We search for the strain along [100] under uniaxial stress at which the volume per atom of Si2GeO6 (C2) reaches 13.09 Å³ within 0.01 Å³, using PBE calculations in CP2K. The available settings are limited to -3, -2, -1 and 0 %.

A first run at 0 % gives a value of 13.23 Å³. We know that stretching a crystal usually gives it more volume. As the present value is too high, the search continues with −1 % and obtains 13.17 Å³. A linear estimate from the last two runs places the target near −2.3 %. We run the closest available setting, −2 %, and obtain 13.09 Å³. The search therefore ends after three runs, since the result falls within the tolerance.